WTe2 (single layer): which biaxial strain in its plane gives a minimum direct gap of 1.12 eV, to within 0.02 eV? Calculations with WC in ABINIT 10.8.3 should answer this. Before these runs the structures were relaxed with a different method, PBEsol. We are restricted to 0, +1, +2 and +3 %. Any other setting cannot be run.

Starting at 0 % gives 1.23 eV.

An end setting was used first and its value is too high. Only one side is left to search, and +1 % comes next, with 1.11 eV.

That meets the target of 1.12 eV within tolerance. No further runs needed.